Tuning the volume per atom of AgMo (Cmmm) by strain along [001] under uniaxial stress

The question is which strain along [001] under uniaxial stress brings the volume per atom of AgMo (Cmmm) to 15.78 Å³, with a tolerance of 0.01 Å³. It is answered with PET-OMAD-S calculations in UPET 0.3.1. No runs can be made at settings other than -1, 0, +1 and +2 %.

The first run, at 0 %, gives 15.73 Å³.

So far the result is too low. It is known that stretching a crystal usually gives it more volume. This points to +1 % as the next setting, and it gives 15.78 Å³.

This meets the target within the tolerance. The search ends after two runs.